Target effective electron mass: 0.35 mₑ, within 0.02 mₑ. Candidates: 13 crystals of space group Pnma that contain oxygen. Calculated one by one, r2SCAN, the unnamed code. The table lists the band gap for each candidate. These values come from earlier calculations.

| candidate | band gap (eV) |
|---|---|
| Ba2SnO4 | 3.52 |
| HfSO5 | 4.82 |
| SnSeO5 | 0.50 |
| SrMgO2 | 4.38 |
| NaMnPO4 | 2.97 |
| ScTa3O9 | 3.18 |
| Li3PO4 | 6.70 |
| Na3PO4 | 4.51 |
| Ag3PO4 | 0.62 |
| Al2GeO4F2 | 5.23 |
| SrHgO2 | 0.78 |
| SrZnO2 | 2.78 |
| SnSO5 | 1.53 |

For crystals of space group Pnma that contain oxygen, a larger band gap mostly goes with a larger effective electron mass. That is from earlier results. We use it to pick the next candidate. Started with SrMgO2. Got 0.38 mₑ. Over target, so smaller band gap next. Candidate Ba2SnO4, band gap 3.52 eV. Result: 0.43 mₑ. Ba2SnO4 moved away from the target, against the rule of thumb. So band gap is not all that counts. Search continues. Over target, so smaller band gap next. Candidate NaMnPO4, band gap 2.97 eV. Result: 0.46 mₑ. Result for NaMnPO4 went the wrong way. Band gap alone does not decide it. Continuing. Over target, so smaller band gap next. Candidate SnSO5, band gap 1.53 eV. Result: 0.36 mₑ. So this crystal meets the target of 0.35 mₑ. Search finished after four runs.